The question addressed here is which of 8 crystals of three elements reaches a mean nearest-neighbour distance of 3.128 Å, with a tolerance of 0.040 Å. It is answered by calculating the mean nearest-neighbour distance with PET-OMAD-S in UPET 0.3.1, candidate by candidate. For all candidates, the mean atomic mass is available in advance, as shown below.

```
candidate,mean atomic mass (u)
Bi3Sb2Te5 (R-3m),150.85
Na3I2Br (P-3m1),67.11
Mg4Se3S (Pm-3m),45.77
CrReO6 (P4mm),41.77
Si4Sn5Pb7 (P3m1),134.77
ZnSnTe2 (I4/mcm),109.82
Be2TeS (P-4m2),44.42
Cd4SeS3 (Cm),78.10
```

For crystals of three elements, previous results show a tendency for the mean nearest-neighbour distance to be larger where the mean atomic mass is higher. This is used to guide the search.

CrReO6 is taken as the starting candidate, and its mean nearest-neighbour distance is found to be 1.736 Å. With the value too low, Bi3Sb2Te5 is chosen next for its higher mean atomic mass of 150.85 u. The calculation returns 3.148 Å. The result is within the tolerance, and the search ends with this crystal.